The aim was to find, among 11 crystals of three elements, one whose density is 9.214 g/cm³ to within 0.400 g/cm³. I used MACE-MPA-0 in MACE and calculated one candidate at a time. I already had the mean atomic mass for each candidate, as given below.

```json
[
  {"candidate": "Pd4SiGe3", "structure": "I4mm", "mean atomic mass (u)": 84.0},
  {"candidate": "MnAl2Mo3", "structure": "P4mm", "mean atomic mass (u)": 66.1},
  {"candidate": "Si20Sn3C", "structure": "P3m1", "mean atomic mass (u)": 38.7},
  {"candidate": "La3ReO8", "structure": "Cmcm", "mean atomic mass (u)": 60.9},
  {"candidate": "GaBAs2", "structure": "P-4m2", "mean atomic mass (u)": 57.6},
  {"candidate": "CdGeP2", "structure": "I-42d", "mean atomic mass (u)": 61.7},
  {"candidate": "Pt6Si2Ge", "structure": "P-6", "mean atomic mass (u)": 144.4},
  {"candidate": "Fe6CoPt5", "structure": "P4/mmm", "mean atomic mass (u)": 114.1},
  {"candidate": "Al5BO", "structure": "C2", "mean atomic mass (u)": 23.1},
  {"candidate": "Zn2Cd3O5", "structure": "R-3m", "mean atomic mass (u)": 54.8},
  {"candidate": "Fe3WSb4", "structure": "P2/m", "mean atomic mass (u)": 104.8}
]
```

For crystals of three elements, earlier results indicate that a higher mean atomic mass mostly goes with a higher density, and I chose the candidates with this in mind.

A first run for MnAl2Mo3 gives 7.525 g/cm³.

The result lies below the target, so the next candidate was Pd4SiGe3, with a higher mean atomic mass of 84.0 u. Its result is 8.996 g/cm³.

This crystal meets the target of 9.214 g/cm³, and I ended the search here.